Calculations with PET-OMAD-S in UPET are used to find the share of W replaced by Mo at which the in-plane Young's modulus of WTeS (single layer) equals 108.6 N/m within 0.5 N/m. Only the settings 0, 33.3, 66.7 and 100 % are available for calculation, and no values in between can be run.

First, 0 %: the run gives 116.9 N/m. The first run used the setting at one end of the range, and its result was too high. Only settings on one side remain, so the next run used 33.3 %, which gave 112.3 N/m. A straight line through the last two runs reaches the target at about 60 %. The nearest available setting, 66.7 %, gives 108.9 N/m. That result is within the tolerance, and the search stops after three runs.